### Dependence of the mean nearest-neighbour distance of GaP (zinc blende) on the biaxial strain in the (001) plane and search for a target value

The question addressed here is which biaxial strain in the (001) plane yields a mean nearest-neighbour distance of 2.3394 Å for GaP (zinc blende), within 0.0020 Å. It is answered by PBEsol calculations in VASP. Only the settings -1.5, 0, +1.5 and +3 % could be sampled in the runs.

The initial run is performed at 0 % and gives 2.3535 Å. It is known that stretching a crystal usually moves its atoms apart. With the value so far too high, −1.5 % was therefore calculated next, giving 2.3406 Å. The target value, 2.3394 Å, is thus reached within the tolerance, and the search was stopped.